The question is which share of Sn replaced by Zr brings the density of BaSnO3 (cubic perovskite) to 7.17 g/cm³, within 0.05 g/cm³. It is answered with PBEsol in GPAW 26.7.0. Values are available at 0, 33.3, 66.7 and 100 %. Other settings have no entries.

The search begins at 66.7 %, with a result of 6.60 g/cm³.

This is below the target, and the direction is not yet known. The next run is at 100 % and gives 6.29 g/cm³.

A linear estimate from the last two runs gives about 5 %. We run at the nearest setting, 0 %, and get 7.20 g/cm³.

The result is within the tolerance, so no further run is needed.